The Debye temperature of crystals of two elements: locating a target value

Calculations with rev-vdW-DF2 in CP2K are used to search 15 crystals of two elements for one with a Debye temperature of 293.8 K, within 30.0 K. Only one candidate is calculated at a time. Earlier calculations provide the volume per atom for every candidate, as given in the following table.

```
candidate     structure  volume per atom (Å³)
OsSi          CsCl type                 12.91
CaO           rock salt                 14.00
ScCd          CsCl type                 21.81
TiOs          CsCl type                 14.63
AlP            wurtzite                 20.79
LaH2           fluorite                 14.96
BaAl2       cubic Laves                 26.00
AgCl        zinc blende                 27.00
LuAl3        Cu3Au type                 18.16
NbN           rock salt                 10.83
GeC3              P-4m2                  8.75
Rb2Te      antifluorite                 51.59
NbN              I4_1md                 11.00
RuS2               Pa-3                 15.00
CdTe        zinc blende                 36.20
```

Earlier results for crystals of two elements show a tendency for a larger volume per atom to go with a lower Debye temperature, and this tendency guides the search.

A first calculation is made for GeC3, giving 1052.6 K. A value above the target calls for a crystal with a larger volume per atom. The choice falls on CdTe (36.20 Å³), which yields 149.6 K. Drawing a straight line through the two most recent results places the target near a volume per atom of 31.82 Å³. The candidate closest to this is AgCl (27.00 Å³), which yields 38.0 K. For AgCl, the value departs from the target instead of approaching it, which shows that the volume per atom is not the only factor. The search goes on. As the result is too low, RuS2 is taken next, its volume per atom of 15.00 Å³ being smaller. The calculation gives 608.9 K. A straight-line estimate gives a volume per atom of approximately 21.62 Å³ for the target. Of the candidates left, ScCd lies nearest, at 21.81 Å³, and a value of 277.5 K is found. This result is within the tolerance of the target, so the search among the crystals is complete.